I wanted to find the pressure at which TaNbO4 (Cmmm) has a lattice parameter b of 6.9613 Å (tolerance 0.0030 Å), so I ran VASP with PBEsol at several settings. The settings available to me are 0, 3, 6 and 9 GPa, and nothing in between.

At 6 GPa, the first result was 6.9379 Å.

The last result was too low, and since pressure usually shortens the lattice parameters, 3 GPa was the sensible next setting. That run gave 6.9602 Å.

This is close enough to 6.9613 Å, and the search ended with that run.